Among 10 crystals of space group I4/mmm, a crystal with a maximum zone-centre phonon frequency without LO shift of 171.91 cm⁻¹, within 20.00 cm⁻¹, was sought. Candidates were calculated one after another with PBEsol in SIESTA.

The mean atomic mass of each candidate was already known and is listed in the following table.

| candidate | mean atomic mass (u) |
|---|---|
| Sr2SiO4 | 38.19 |
| CsZn2Al2 | 63.53 |
| TiAl3 | 32.20 |
| YAu2 | 160.95 |
| Zn4Ni | 64.04 |
| NaZn2Al2 | 41.54 |
| BaLi2Ta2O7 | 52.09 |
| KZn2Al2 | 44.76 |
| RbZn2Al2 | 54.04 |
| Ti4CdP4S | 45.98 |

Earlier results for crystals of space group I4/mmm showed that those with a higher mean atomic mass mostly had a lower maximum zone-centre phonon frequency without LO shift, and this guided the choice of candidates. The first candidate was Zn4Ni, whose maximum zone-centre phonon frequency without LO shift came out as 269.73 cm⁻¹. As the result lay above the target, YAu2 was taken next for its higher mean atomic mass of 160.95 u, and it gave 179.62 cm⁻¹. It was thus the crystal the search had aimed at, and no further candidates were examined.